### Candidate search by formation energy across crystals that contain magnesium

Using VASP 6.6.1 with PBE, 15 crystals that contain magnesium are screened one at a time for a formation energy of -1.3620 eV/atom, within 0.0600 eV/atom.

Below are the candidates with their mean nearest-neighbour distance, obtained in earlier calculations.

| candidate | mean nearest-neighbour distance (Å) |
|---|---|
| SrMg2 (cubic Laves) | 3.4026 |
| Mg2ScBiO6 (P4/mmm) | 2.1370 |
| MgSnO2 (R3m) | 2.1047 |
| Mg3Zn5Te8 (Cm) | 2.7035 |
| MgHg3Ge2Se8 (C2) | 2.4921 |
| MgCd2SnO4 (Amm2) | 2.0776 |
| MgZnCdS3 (P3m1) | 2.4285 |
| CaMgSO (Pmmm) | 2.3075 |
| MgZn2CdTe4 (P3m1) | 2.7247 |
| Mg2SeS (Ima2) | 2.5006 |
| Mg4ZnSe5 (C2/m) | 2.7232 |
| MgZnCd2O4 (P3m1) | 2.0483 |
| MgSe (zinc blende) | 2.5948 |
| MgZn4CuO6 (P3m1) | 1.9903 |
| CaMgO2 (Imma) | 2.2518 |

Within crystals that contain magnesium, the mean nearest-neighbour distance and the formation energy have tended to rise together: those with a larger mean nearest-neighbour distance mostly have a higher formation energy. This informs the choice. Run 1: MgZnCd2O4, with -1.4807 eV/atom. That is too low, so a crystal with a larger mean nearest-neighbour distance is next: MgSnO2, with a mean nearest-neighbour distance of 2.1047 Å. It gives -1.7312 eV/atom. The result for MgSnO2 moved away from the target, against the rule of thumb, so mean nearest-neighbour distance is not all that counts. The search continues. Since the result falls short, CaMgSO is chosen for its larger mean nearest-neighbour distance of 2.3075 Å. Result: -1.8314 eV/atom. CaMgSO goes against the rule of thumb, showing that mean nearest-neighbour distance does not fully determine the result. Further candidates follow. Since the result falls short, MgSe is chosen for its larger mean nearest-neighbour distance of 2.5948 Å. Result: -1.2546 eV/atom. A straight line through the last two results puts the target at a mean nearest-neighbour distance of about 2.5413 Å. Of the remaining candidates, Mg2SeS comes nearest (2.5006 Å), and it gives -1.3277 eV/atom. Target of -1.3620 eV/atom met. This crystal is the one the search was after.